Calculations with CHGNet 0.3.0 in the chgnet package were made, one candidate at a time, to find which of 11 crystals that contain molybdenum had a Young's modulus of 64.2 GPa within 7.0 GPa. The candidates, with their mean nearest-neighbour distance from earlier calculations, were as follows.

\begin{tabular}{lr}
\hline
candidate & mean nearest-neighbour distance (Å) \\
\hline
W3Mo (P4/mmm) & 2.7570 \\
W2MoO9 (P-3m1) & 1.9269 \\
MoTeS (F-43m) & 2.5303 \\
Re2MoO9 (P4/mmm) & 1.8912 \\
MoTeO6 (P4/mmm) & 1.9188 \\
TaNbVMoO8 (Cmm2) & 1.9781 \\
Mg2TaMoO6 (R3) & 2.0211 \\
MoTe2O9 (Cmmm) & 1.9292 \\
Hf2TiMoO8 (P2) & 2.0012 \\
BaMoO3 (cubic perovskite) & 2.2497 \\
In6MoO12 (R-3) & 2.0511 \\
\hline
\end{tabular}

For crystals that contain molybdenum, a larger mean nearest-neighbour distance had mostly gone with a lower Young's modulus in earlier results, and this was used to decide which candidate to try. The search began with MoTeS, which gave 9.2 GPa. Being too low, the result pointed to a smaller mean nearest-neighbour distance. BaMoO3 (2.2497 Å) was calculated next and gave 60.4 GPa. This crystal met the target within the tolerance, so the search ended here.